### Setting strain along [001] under uniaxial stress to reach a chosen volume per atom in CsAu (CsCl type)

The volume per atom of CsAu (CsCl type) is to be brought to 41.524 Å³, within 0.050 Å³, by adjusting the strain along [001] under uniaxial stress. All runs use PBE in the unnamed plane-wave code. Results can be obtained at -2.4, -1.2, 0, +1.2 and +2.4 %. Intermediate or additional settings are not available.

The first run, at 0 %, gives 41.774 Å³. At this stage the result is too high. It is known that stretching a crystal usually gives it more volume. The search therefore moves to -1.2 %, where the value is 41.512 Å³.

With this result inside the tolerance, the search stops. Interpolation between the calculated points gives about -1.15 % for a value of exactly 41.524 Å³.